The question is: what strain along [100] under uniaxial stress brings the uniaxial stress of Fe3Co2Ni (Cmmm) to -1.5 GPa, to within 0.2 GPa? The calculations use PBEsol in VASP. Runs can be done at -3, -1.5, +1.5 and +3 %, and at no other setting.

Starting at -3 %, the calculation gives -2.5 GPa. The next run uses +1.5 % and gives 1.5 GPa. This choice follows from two facts: the value so far is too low, and more stretching needs more tensile stress.

A straight line through the last two runs reaches the target at about -1.9 %. The nearest available setting is -1.5 %, and it gives -1.5 GPa. This lies within the tolerance around the target, and the search is complete after three runs.

Here are all the runs from the steps above, in the order in which they were made.

| strain (%) | uniaxial stress (GPa) |
|---|---|
| -3 | -2.5 |
| 1.5 | 1.5 |
| -1.5 | -1.5 |